Finding the biaxial strain in the (0001) plane that gives MgCdTe2 (P3m1) a chosen minimum direct gap

This section determines the biaxial strain in the (0001) plane that brings the minimum direct gap of MgCdTe2 (P3m1) to 1.288 eV within 0.002 eV. The calculations use PBE+SOC in SIESTA. The geometries rest on PBEsol, with which we relax each crystal before the calculations reported here. The calculations cover only the settings -1.5, -0.75, 0, +0.75 and +1.5 %.

We start the search at 0 %, which gives 1.266 eV.

Too low a value and only one run leave the direction open. A second calculation at -1.5 % returns 1.288 eV.

With this value inside the tolerance, the search stops. It takes two runs in all.